Which of 11 crystals of space group Pm that contain sulfur had a band gap of 0.842 eV, within 0.040 eV? To find out, we calculated the band gap of one candidate at a time, using PBEsol in SIESTA 5.4.2. We did not relax the structures in this step. They had already been relaxed with PBE.

The table below lists the mean atomic mass of each candidate, which was already known before the search.

| candidate | mean atomic mass (u) |
|---|---|
| Zn7HgSe4S4 | 69 |
| Zn8TeSe3S4 | 63 |
| Zn7CdTeSe3S4 | 66 |
| ZnHg5Se5S | 125 |
| ZnSn5Se5S | 90 |
| Mg5ZnSe5S | 51 |
| Cd8TeSe3S4 | 87 |
| TaNbS5 | 62 |
| Zn4Cd4TeSe3S4 | 75 |
| ZrAsPS6 | 43 |
| Zr2As3PS12 | 46 |

Among crystals of space group Pm that contain sulfur, a higher mean atomic mass had mostly gone together with a smaller band gap in earlier results. This pattern helped us decide which candidate to try.

We began with Zn4Cd4TeSe3S4 and obtained a band gap of 0.459 eV. We were below the target. Following the rule of thumb, we tried TaNbS5, whose mean atomic mass of 62 u is lower. The result was 0.000 eV. Against the rule of thumb, TaNbS5 took us further from the target. This showed that the mean atomic mass alone did not decide the result, and the search went on. Since the value was too low, the next candidate needed a lower mean atomic mass. We took ZrAsPS6 (43 u), which gave 1.105 eV. Using a linear estimate from the last two results, we expected the target at a mean atomic mass of about 48 u. Among the remaining candidates, Zr2As3PS12 was nearest, at 46 u. It gave 0.850 eV. This crystal met the target of 0.842 eV within the tolerance, so we stopped.